Exercise: at which pressure does the density of TiNi2RuSi8 (P2/m) reach 4.860 g/cm³, within 0.010 g/cm³? We answer this with PBEsol calculations in CP2K. Consider only 0, 2, 4 and 6 GPa, since runs at any other setting are not possible here.

A first calculation at 6 GPa gives 4.943 g/cm³. With the value too high, the next setting is chosen on the side indicated by the fact that pressure raises the density. This is 2 GPa, and the result is 4.826 g/cm³. Drawing a straight line through the last two results puts the target near 3.2 GPa. The closest setting available is 4 GPa. It gives 4.886 g/cm³. The settings 2 GPa and 4 GPa are neighbours, and the target 4.860 g/cm³ lies between their results, but neither result is within the tolerance. The closer of the two is 4 GPa, with 4.886 g/cm³. Linear interpolation between the two results reaches the target at about 3.1 GPa.